Here is how I searched 11 crystals that contain tungsten for a transverse speed of sound of 2.25 km/s, to within 0.08 km/s. Each candidate was calculated separately with PBEsol in the unnamed plane-wave code.

From earlier calculations, the volume per atom of each candidate is already known:

```
candidate,volume per atom (Å³)
Al10WMo (P312),15.15
Hf2WCN2 (P3m1),11.23
TiAl6W (Cmmm),15.06
Nb5W2 (I4/mmm),16.87
HfNbW2N4 (P3m1),10.44
Ta3WMo2 (P4/mmm),16.38
TaW2Mo3 (P4/mmm),15.77
TiIrRuW (P4mm),14.79
W3Si4 (I4/mmm),13.67
HfNbWC3 (P3m1),11.07
TaW2Ge6 (C222),15.22
```

Among crystals that contain tungsten, a larger volume per atom has mostly gone with a lower transverse speed of sound in earlier results. I let that steer which candidate to try.

The first crystal I calculated was W3Si4, which gave 4.05 km/s. The result exceeded the target, and a candidate with a larger volume per atom was chosen, Ta3WMo2 at 16.38 Å³. This gave 2.30 km/s. So this is the crystal I was looking for, and I stopped after two runs.